One at a time, 9 crystals of space group P2_1/m are calculated with rev-vdW-DF2 in Quantum ESPRESSO 7.5 until one reaches a minimum direct gap of 1.792 eV, within 0.100 eV.

The table lists the known mean atomic mass of each candidate.

| candidate | mean atomic mass (u) |
|---|---|
| PbSeO3 | 67 |
| Ge3SO6 | 35 |
| Sn2PbO3 | 82 |
| WMoO6 | 47 |
| Sn3SO6 | 48 |
| Sn2SeS3 | 69 |
| Pb3SO6 | 75 |
| Ca3SO6 | 25 |
| Ge3SnSe4 | 82 |

Within crystals of space group P2_1/m, earlier results indicate that the minimum direct gap is mostly smaller where the mean atomic mass is higher. This guides which candidate comes next. Candidate one is Pb3SO6, at 2.899 eV. Too high, so the search moves to a higher mean atomic mass and takes Sn2PbO3 (82 u), which yields 1.861 eV. This crystal is the one sought, and the search ends.